This search looks among 11 crystals of three elements for a transverse speed of sound of 1.88 km/s within 0.08 km/s. Each candidate is calculated in turn with MACE-MPA-0 in MACE. Listed here is volume per atom for the candidates, as found in earlier calculations.

```
candidate         structure  volume per atom (Å³)
Ca3MgSe4               Imm2                  30.6
LuInO3                 P3m1                  12.8
Li6MgO4              P6_3mc                   9.4
Al2PCl               Pmn2_1                  27.3
NiCu2Ag                 R3m                  13.4
CaTiO3     cubic perovskite                  11.8
CsMnF3     cubic perovskite                  17.1
Pb6Te5Se              P-3m1                  34.5
TiGaCo2              P4/mmm                  12.4
HfGeO4             I4_1/amd                  11.9
SrCdO2               P4/mmm                  15.6
```

For crystals of three elements, earlier results indicate that transverse speed of sound mostly falls where volume per atom is larger. The search uses this to pick candidates.

For the first candidate, HfGeO4, the transverse speed of sound comes out at 3.23 km/s. Since the result is above the target, Al2PCl is chosen next for its larger volume per atom of 27.3 Å³. Its result is 1.87 km/s. With this result the crystal that was looked for has been found.